# Which of the crystals of space group Cm comes closest to a target band gap

Among 14 crystals of space group Cm, which one reaches a band gap of 2.362 eV, within 0.100 eV? Candidates are calculated one by one with r2SCAN in the unnamed code. The table below lists the formation energy of each candidate, as known from earlier calculations.

```
candidate	formation energy (eV/atom)
Si3GeC4	0.68
Gd3GaO6	-3.14
CaMg2ZnCd2O6	-2.09
Al4SbAs3	-0.51
Sc2Ge2Te4Se	-0.83
Ga6Sb4AsP	-0.29
AlGa3AsPN2	-0.47
Si5GeSnPb	0.20
SiC11	0.30
Zn3Cd2Te3Se2	-0.64
Ga4SbAs3	-0.37
Zn3Al2SnO8	-2.25
VMoGe3As	-0.11
In4SbAs3	-0.33
```

For crystals of space group Cm, earlier results suggest that a higher formation energy usually comes with a smaller band gap, so the choice follows that trend.

I began with Sc2Ge2Te4Se and got a band gap of 0.744 eV. With the last result too low, Zn3Al2SnO8 follows (formation energy -2.25 eV/atom, which is lower), and it gives 2.347 eV. It falls within the tolerance, so the crystal has been found.